This entry searches 9 crystals of four elements for an effective electron mass of 0.400 mₑ. A deviation of 0.010 mₑ is accepted. Each candidate is calculated in turn with WC in GPAW. These calculations start from structures relaxed with HSE06. The following table shows the band gap for each candidate. The values come from earlier calculations.

| candidate | band gap (eV) |
|---|---|
| Cd2SiSnP4 (I-4) | 1.07 |
| Nb2Co2SiGe (P-4m2) | 0.93 |
| ZnCdSi2As4 (I-4) | 0.74 |
| Al2CuAuSe4 (I-4) | 0.52 |
| BaAlGaO4 (P6_3) | 3.61 |
| Ba2Al3GaO8 (P3) | 3.78 |
| Ba2AlGa3O8 (P3) | 3.34 |
| Ca2SiSnP4 (I-4) | 1.34 |
| Mg2ZnCdSe4 (I-42m) | 1.47 |

The choice of candidate follows a rule for crystals of four elements. In earlier results, a larger band gap mostly came with a larger effective electron mass.

First, Ba2Al3GaO8 is calculated. It gives 0.421 mₑ.

The target is lower. Hence BaAlGaO4 is tried, whose band gap is smaller at 3.61 eV. Its value is 0.404 mₑ.

The crystal matches the target within the tolerance. No further candidates are needed.